**Search among crystals of space group P2/m for a wanted mean nearest-neighbour distance**

Calculations with PBE (VASP) were run on one candidate after the other to find which of 9 crystals of space group P2/m has a mean nearest-neighbour distance of 2.604 Å, with a tolerance of 0.030 Å. Each candidate's mean atomic mass, known before the search, is shown below.

\begin{tabular}{lr}
\hline
candidate & mean atomic mass (u) \\
\hline
MnFe2CoPt2 & 102.62 \\
MnNi2Pt & 91.85 \\
AlCu2Ag3 & 79.61 \\
CrAgWS4 & 67.42 \\
InCu7O4 & 51.97 \\
ScAl2GaN4 & 28.08 \\
CrCuWS4 & 61.09 \\
Li3CuB4C4 & 14.64 \\
NbW3O8 & 64.37 \\
\hline
\end{tabular}

The choice of candidates was guided by earlier results for crystals of space group P2/m, in which those with a higher mean atomic mass mostly show a larger mean nearest-neighbour distance.

To begin, ScAl2GaN4 is taken, giving a mean nearest-neighbour distance of 2.080 Å. Since the value is below the target, the next choice is CrAgWS4, whose mean atomic mass is higher at 67.42 u. The result is 2.380 Å. The linear estimate based on the last two results is a mean atomic mass of about 96.79 u. Of the candidates not yet calculated, MnNi2Pt (91.85 u) lies nearest and yields 2.605 Å. This crystal is therefore the one sought, and the search ends here.